For Se (P3_121), what biaxial strain in the (0001) plane gives a minimum direct gap of 1.277 eV within 0.040 eV? Calculations with GLLB-SC, done in GPAW, will tell us. Keep in mind that a different method, PBE+D3(BJ), was used to relax the crystal structures before these calculations were done. The available settings are -2.4, -1.2, 0, +1.2 and +2.4 %. Any answer therefore has to be one of these values.

At +1.2 %, the starting point, the calculation yields 1.106 eV. This is too low, and a single run does not tell us which way to go. So we make a second run, at 0 %, which gives 0.926 eV.

A linear estimate from the last two runs puts the target at roughly +2.3 %. The nearest setting available is +2.4 %, and the run there yields 1.279 eV. The value is within the tolerance, which completes the search after three runs.